We searched 12 crystals that contain tungsten for one with a formation energy of 0.2534 eV/atom, within 0.0400 eV/atom. Each candidate was calculated in turn with rev-vdW-DF2 in Quantum ESPRESSO. The mean atomic mass of each candidate is known and given in the table.

| candidate | structure | mean atomic mass (u) |
|---|---|---|
| WTeS | Pm | 114.5 |
| PtWS4 | P-3m1 | 84.5 |
| Zr2W2TeSe7 | P3m1 | 102.5 |
| W2Mo2Te3Se5 | P3m1 | 111.4 |
| WBiI | P-6m2 | 173.2 |
| W4TeSe3S4 | Pm | 102.3 |
| W2Te3Se | Pmm2 | 138.2 |
| WMoTe3Se | C2/m | 123.6 |
| W3SnSe8 | Imm2 | 108.5 |
| Hf3WTe6Se2 | P3m1 | 136.9 |
| PtWTe2Se2 | P2/m | 132.0 |
| Ta2W2Te5Se3 | P3m1 | 133.7 |

Among crystals that contain tungsten, a higher mean atomic mass mostly goes with a higher formation energy, according to earlier results. This trend guided the search. For W3SnSe8, the first candidate, the formation energy is -0.3275 eV/atom. The value is too low. The next candidate, W2Te3Se, has a higher mean atomic mass of 138.2 u and gives -0.1698 eV/atom. To raise the result, we chose WBiI, whose mean atomic mass is higher (173.2 u). This gives 0.5797 eV/atom. The search ended without a match. From the results so far and the search rule, the wanted crystal should have a mean atomic mass between 138.2 u and 173.2 u. None of the untried candidates lies in this range. The closest result was that of WBiI, with 0.5797 eV/atom.